# Matching a wanted minimum direct gap within crystals of space group R-3m

Using PBEsol in VASP, we calculate the minimum direct gap of 12 crystals of space group R-3m one after the other until one of them comes within 0.1 eV of 1.9 eV.

For each candidate, the formation energy from earlier calculations is listed here.

| candidate | formation energy (eV/atom) |
|---|---|
| Cs2HgS2O6 | -1.4392 |
| LaZnPO | -1.9368 |
| Sr3V2O8 | -2.9548 |
| Al3NO3 | -2.6330 |
| SnPb6Te7 | -0.3620 |
| YGa4N5 | -0.4281 |
| KNaF2 | -2.6882 |
| TaAgN2 | -0.3687 |
| CsInCl4 | -1.3000 |
| CsAgH2 | 0.2740 |
| Mg4SnSe3S2 | -1.1400 |
| Hf3Si3N8 | -1.2019 |

In crystals of space group R-3m, as earlier results show, the minimum direct gap mostly decreases as the formation energy becomes higher. This served as our guide in the search.

1. Our first candidate, Al3NO3, gives a minimum direct gap of 4.1 eV.
2. Since the value is too high, the next choice is CsInCl4, with a higher formation energy of -1.3000 eV/atom. Its result is 2.2 eV.
3. A straight-line estimate through the latest two results gives a formation energy of about -1.0895 eV/atom. Of the candidates not yet calculated, Mg4SnSe3S2 lies nearest, at -1.1400 eV/atom, and yields 1.6 eV.
4. The result is below the target. We therefore pick Hf3Si3N8, whose formation energy is lower at -1.2019 eV/atom, and obtain 1.8 eV.

This is within the tolerance of the target value, so this crystal is the one we wanted and no further candidates need to be checked.